**Which of the crystals of three elements has the formation energy we want?**

The task is to find, among 14 crystals of three elements, a crystal whose formation energy is -0.4623 eV/atom within 0.0700 eV/atom. I run SevenNet-0 in SevenNet for one candidate after another. For each candidate I already have the mean atomic mass, shown in the table below.

| candidate | structure | mean atomic mass (u) |
|---|---|---|
| YMgTl | P-62m | 106 |
| HfTa3O8 | Pmmm | 71 |
| Rb4AsF | R-3m | 73 |
| Zr2Pb3O7 | I4/mmm | 76 |
| BaNi2As2 | I4/mmm | 81 |
| ZrHf2N2 | R3m | 95 |
| HfTi3N4 | Cmmm | 47 |
| Nb2CdSe6 | P4_2/mnm | 86 |
| AlInO3 | I4/mcm | 38 |
| Ni7PtSi4 | Pmm2 | 60 |
| Sc2AlN3 | C2/m | 26 |
| Pd4SiGe | P-6m2 | 88 |
| Ta3VC4 | Pm-3m | 80 |
| Ni3RuSi4 | R3 | 49 |

To pick candidates, I rely on what earlier results show for crystals of three elements: those with a higher mean atomic mass mostly have a higher formation energy. Starting with AlInO3, I find -2.1219 eV/atom. Too low. The next candidate should have a higher mean atomic mass, so I pick Pd4SiGe (88 u), which gives -0.5061 eV/atom. This is the crystal I was after, which ends the search.